# The pressure at which HfTiMo2 (P2/m) reaches a target mean nearest-neighbour distance

At which pressure does the mean nearest-neighbour distance of HfTiMo2 (P2/m) reach 2.6940 Å, within 0.0010 Å? r2SCAN calculations in VASP answer this. Only 0, 1.5, 3, 4.5 and 6 GPa are available as settings for the runs.

The search begins at 0 GPa, which gives 2.7075 Å. The current result is too high. We use the fact that pressure usually brings the atoms closer together and choose 1.5 GPa as the next setting. This run gives 2.7003 Å.

Through the last two results, a straight line hits the target near 2.8 GPa. At 3 GPa, the nearest setting we can use, we get 2.6935 Å. This meets the target: at 3 GPa, the value is 2.6935 Å, close enough to 2.6940 Å after three runs.